## Tuning the maximum zone-centre phonon frequency without LO shift of GeC (zinc blende) by biaxial strain in the (001) plane

For GeC (zinc blende), the biaxial strain in the (001) plane giving a maximum zone-centre phonon frequency without LO shift of 651.3 cm⁻¹, within 1.0 cm⁻¹, is located through PBEsol calculations in VASP 6.6.1. Only the following settings are available for runs: 0, +1, +2 and +3 %.

The first run, at 0 %, gives 660.4 cm⁻¹. The first run already used a setting at the end of the range, and its value came out too high. That leaves only the settings on one side of it, so the next run uses +1 %. It gives 651.3 cm⁻¹. This meets the target: +1 % gives 651.3 cm⁻¹, after two runs.